## Exercise: screening crystals of space group Pm-3m for a target density

The task is to find, among 14 crystals of space group Pm-3m, a crystal with a density of 5.505 g/cm³, within 0.200 g/cm³. The density is computed for one candidate after another, using LDA in CP2K.

The mean atomic mass of each candidate is already known. It is listed below.

```json
[
  {"candidate": "P", "mean atomic mass (u)": 30.97},
  {"candidate": "YAl3N4", "mean atomic mass (u)": 28.23},
  {"candidate": "Ca3AsBr3", "mean atomic mass (u)": 62.12},
  {"candidate": "Cd4Se3S", "mean atomic mass (u)": 89.83},
  {"candidate": "YGa3N4", "mean atomic mass (u)": 44.26},
  {"candidate": "Sc3InN4", "mean atomic mass (u)": 38.21},
  {"candidate": "Al4SbAs3", "mean atomic mass (u)": 56.81},
  {"candidate": "Sn4SeS3", "mean atomic mass (u)": 81.25},
  {"candidate": "Pb4Te3Se", "mean atomic mass (u)": 161.32},
  {"candidate": "Cr3GaP", "mean atomic mass (u)": 51.34},
  {"candidate": "YIn3N4", "mean atomic mass (u)": 61.17},
  {"candidate": "Bi", "mean atomic mass (u)": 208.98},
  {"candidate": "Sc3BBi", "mean atomic mass (u)": 70.93},
  {"candidate": "Ti3AlC", "mean atomic mass (u)": 36.52}
]
```

Among crystals of space group Pm-3m, a higher mean atomic mass mostly goes with a higher density. This is known from earlier results. It helps us choose the next candidate. Step 1: calculate Bi. The result is 10.584 g/cm³. That value is too high. A lower mean atomic mass should help, so we try Sc3BBi (70.93 u). The result is 6.157 g/cm³. The linear estimate gives a mean atomic mass of 50.60 u. The best match left is Cr3GaP, at 51.34 u. The calculation gives 5.793 g/cm³. We draw a straight line through the last two results. It reaches the target near a mean atomic mass of 35.84 u. The closest candidate left is Ti3AlC (36.52 u), which gives 4.390 g/cm³. A linear estimate from the last two results suggests a mean atomic mass of about 48.30 u. Among those left, YGa3N4 is nearest, at 44.26 u. Its result is 6.764 g/cm³. The last result lies above the target. We pick Sc3InN4, since its mean atomic mass of 38.21 u is lower. Its result is 5.617 g/cm³. This is within the tolerance. So this crystal is the one we were looking for.